Search among crystals that contain oxygen for a given mean nearest-neighbour distance

Task: among 13 crystals that contain oxygen, find one with a mean nearest-neighbour distance of 1.3416 Å ± 0.0400 Å. Candidates are calculated one by one with rev-vdW-DF2 in VASP.

Candidates and their mean atomic masses, known in advance:

```
candidate	mean atomic mass (u)
Cr2SeBr2O (Pmm2)	60
CuSiH12N2O6 (P-1)	10
CoNiO4 (Amm2)	30
MoO2 (I4_1/amd)	43
Ca2SiO4 (I4/mmm)	25
MgSn3O4 (Pmm2)	56
CdSn2O3 (Cmme)	66
As3H5O10 (P-1)	22
PbZrO3 (Amm2)	69
ZrCuGe2O5 (P3m1)	42
AgAu3O8 (Amm2)	69
Ag2TeO3 (Pma2)	65
ZnSn5O6 (P4mm)	63
```

Earlier results for crystals that contain oxygen show that those with a higher mean atomic mass mostly have a larger mean nearest-neighbour distance. This trend, which holds for crystals that contain oxygen, was used to guide the choice.

The first candidate is CdSn2O3. Its mean nearest-neighbour distance comes out as 2.2014 Å. Too high. Next is As3H5O10, whose mean atomic mass is lower (22 u). Result: 1.3243 Å. The crystal sought is therefore this one. No further candidates were examined.